Target formation energy: a search over crystals of four elements

Among 11 crystals of four elements, which reaches a formation energy of -2.6008 eV/atom to within 0.1000 eV/atom? Calculations with VASP 6.6.1 at the LDA level, one crystal at a time, decide it. Below are the mean nearest-neighbour distances of the candidates, as found in earlier calculations.

| candidate | structure | mean nearest-neighbour distance (Å) |
|---|---|---|
| CsBa2PI2 | P-6m2 | 3.387 |
| LiTi2BiO6 | R3 | 1.934 |
| Li3PSe2S2 | Fmm2 | 2.223 |
| ZnGa2Se2S2 | Cmm2 | 2.323 |
| Mn3Pd3SiGe2 | P-62m | 2.460 |
| Sr2TaBiO6 | P4/mmm | 2.212 |
| MnAgPtPb | F-43m | 2.814 |
| GeSnSeS3 | C2/m | 2.459 |
| Ga3In2BSb6 | P3m1 | 2.567 |
| ScGa2InO6 | P-3m1 | 1.962 |
| TaNbWMo3 | Cmm2 | 2.714 |

Earlier results show that, for crystals of four elements, the formation energy is mostly higher when the mean nearest-neighbour distance is larger. This guides which candidate comes next.

1. The first candidate is Ga3In2BSb6, with a formation energy of 0.1001 eV/atom.
2. Too high. Next is LiTi2BiO6, with the smaller mean nearest-neighbour distance of 1.934 Å, giving -2.8157 eV/atom.
3. A straight line through the last two results puts the target at a mean nearest-neighbour distance of about 1.981 Å. Closest among those left is ScGa2InO6 (1.962 Å), which gives -2.6005 eV/atom.

The result is within tolerance, so this is the crystal sought, and the search ends after three runs.